We want the lattice parameter a of Ta3AlCo6Ir2 (Cm) at 8.11 Å, within 0.01 Å, and need the pressure that gets us there. Method: vdW-DF-C09, program: SIESTA. The available settings are limited to 0, 3, 6 and 12 GPa, and the answer must be sought among these.

The first run, at 0 GPa, gives 8.17 Å. The value so far is too high. Since pressure usually shortens the lattice parameters, the next run uses 3 GPa, which gives 8.14 Å. A straight line through the last two runs hits the target at about 6.0 GPa. The nearest available setting is 6 GPa, which gives 8.11 Å. Close enough to 8.11 Å, so we're done.

The table below collects the runs above, oldest first.

\begin{tabular}{lr}
\hline
pressure (GPa) & a (Å) \\
\hline
0 & 8.17 \\
3 & 8.14 \\
6 & 8.11 \\
\hline
\end{tabular}